**ZnSiN2 (R3m): minimum direct gap against biaxial strain in the (11-20) plane**

Question: at which biaxial strain in the (11-20) plane does the minimum direct gap of ZnSiN2 (R3m) reach 0.8 eV, within 0.1 eV? Calculations with PBE in CP2K 2026.2 answer it. Settings are limited to 0, +1.5, +3 and +4.5 %.

The first run, at +3 %, gives 0.4 eV. This is below the target. With a single run the direction is unclear, so 0 % is tried next: 0.8 eV. This meets the target of 0.8 eV within tolerance, and no further runs are needed.